### Finding the right biaxial strain in the (100) plane for a chosen minimum direct gap in Cd3HgSe4 (Pm)

The task is to find the biaxial strain in the (100) plane at which Cd3HgSe4 (Pm) has a minimum direct gap of 0.551 eV, within 0.005 eV, using r2SCAN calculations in GPAW. Runs are possible at -3.6, -2.4, -1.2 and 0 %, and at no other settings.

At 0 %, the starting point, the result is 0.603 eV. With the first run at a limit of the range and its value too high, the remaining candidates all lie on one side. Trying -2.4 % next gives 0.552 eV. With that, the target of 0.551 eV is met within the tolerance after two runs.